### How to find the share of Ge replaced by Si that gives HfMn3Fe3Ge6 (P2) a wanted formation energy

Here we search for the share of Ge replaced by Si that gives HfMn3Fe3Ge6 (P2) a formation energy of -0.54 eV/atom, with a tolerance of 0.01 eV/atom, by running PBEsol calculations in the unnamed plane-wave code. Runs are available at 0, 16.7, 66.7, 83.3 and 100 % and at no other settings.

To begin, we try 100 %. The result is -0.58 eV/atom. The value from the first run, made at the end of the range, is too low. The remaining settings all lie on one side, so 66.7 % comes next. It yields -0.51 eV/atom.

A straight line through the last two runs reaches the target at about 81 %. The nearest available setting is 83.3 %, which gives -0.54 eV/atom. This is within the tolerance of the target, so the search ends here after three runs.